Finding the pressure at which PbSe (rock salt) reaches a target density

This section seeks the pressure that brings the density of PbSe (rock salt) to 8.639 g/cm³, within 0.050 g/cm³. The calculations are done with PBE in GPAW 26.7.0. Within this work, runs are possible at 0, 2, 4 and 6 GPa and at no other settings.

At 0 GPa, the first run yields 7.944 g/cm³. It is known that pressure raises the density. With the present value too low, the next run therefore uses 4 GPa, which yields 8.541 g/cm³. The last step went the right way but not far enough, so the next run is at 6 GPa, further on. It gives 8.805 g/cm³. The search ends without a match. Between 4 GPa and 6 GPa, which are neighbours among the available settings, the result passes the target of 8.639 g/cm³, yet both values stay outside the tolerance. Of the two, 4 GPa comes closest, at 8.541 g/cm³, and linear interpolation places the target near 4.7 GPa.